Using UPET 0.3.1 with PET-OMat-S, we calculate the longitudinal speed of sound of 11 crystals of space group Cmm2, one at a time, until one reaches 6.152 km/s within 0.080 km/s.

The table below lists the volume per atom for every candidate, taken from earlier calculations.

| candidate | volume per atom (Å³) |
|---|---|
| Mn3Fe5 | 11.264 |
| Mg3CdSe2S2 | 25.678 |
| Co5Ir3 | 12.334 |
| KEuZn5Pd5 | 18.750 |
| IrRuW2O8 | 11.495 |
| Nb5W3 | 17.413 |
| TaWMo2Si8 | 13.890 |
| Si5GeSn2 | 24.238 |
| NbW2Mo3 | 16.291 |
| NbVIr2O8 | 11.248 |
| Si5Sn3 | 25.664 |

Earlier results for crystals of space group Cmm2 show that those with a larger volume per atom mostly have a lower longitudinal speed of sound, which guides our choice among them. The first candidate is Nb5W3, with a longitudinal speed of sound of 4.742 km/s. The result is below the target. Next is NbVIr2O8, with a smaller volume per atom of 11.248 Å³, giving 6.544 km/s. Fitting a straight line to the last two results gives a volume per atom near 12.589 Å³. Running Co5Ir3, at 12.334 Å³, yields 4.695 km/s. Drawing a straight line through the latest two results gives a volume per atom of about 11.478 Å³. We calculate IrRuW2O8 (11.495 Å³) and obtain 6.177 km/s. The search ends here, since this crystal is the one that matches 6.152 km/s.